Calculations with r2SCAN, run in VASP 6.6.1, are used here to find the strain along [010] under uniaxial stress that brings the uniaxial stress of CuAuSn2 (Pnnm) to 0.9 GPa within 0.1 GPa. Not every setting is open to calculation. Runs can be carried out at -2, -1, +1 and +2 % only.

At −1 %, the starting point, the result is −0.6 GPa. The result so far is too low, and physics points the way: more stretching needs more tensile stress. Moving accordingly to +2 % gives 0.9 GPa. With that, the target of 0.9 GPa is met within the tolerance after two runs.